## Adjustment of pressure to obtain a given mean nearest-neighbour distance in ZnTe (zinc blende)

At which pressure does the mean nearest-neighbour distance of ZnTe (zinc blende) come to 2.6117 Å, within a tolerance of 0.0030 Å? This is established through calculations with Stillinger-Weber using LAMMPS. Only the settings 0, 1, 2 and 4 GPa are accessible to calculation.

The starting point is 0 GPa, which gives 2.6418 Å. The result so far is too high. The relation that pressure usually brings the atoms closer together determines the side on which the search continues, and the calculation at 2 GPa yields 2.6100 Å. This value lies within the tolerance, and the search concludes. Interpolating between the calculated points, the target of exactly 2.6117 Å would be reached at approximately 1.89 GPa.